Target: a density of 6.270 g/cm³ for AgCl (rock salt), within 0.008 g/cm³. The setting varied is biaxial strain in the (001) plane, and each run is carried out with LDA in Quantum ESPRESSO 7.5. Runs are possible at -1, 0, +1 and +2 % and at no other setting.

We start at 0 %, which gives 6.217 g/cm³.

Because stretching a crystal usually lowers its density and the current value is too low, the workflow selects -1 % as the next setting. It returns 6.271 g/cm³.

With this value inside the tolerance, the workflow finishes.

For reference, interpolating between runs places exactly 6.270 g/cm³ at around -0.98 %.